NaH (rock salt): share of Na replaced by K needed for a given lattice parameter a

Target: lattice parameter a of 5.5906 Å for NaH (rock salt), within 0.0400 Å. Setting to vary: share of Na replaced by K. Calculations with PBEsol in GPAW 26.7.0. The available settings are 0, 25, 50, 75 and 100 %. Nothing in between can be run.

Started at 25 %. Result: 5.0402 Å. Too low. Probe at 75 % to find the direction. It gives 5.4198 Å. By a straight line through the last two points, the target lies at about 97 %. The run at 100 %, the closest setting available, gives 5.5726 Å. That is within the tolerance. We stop here.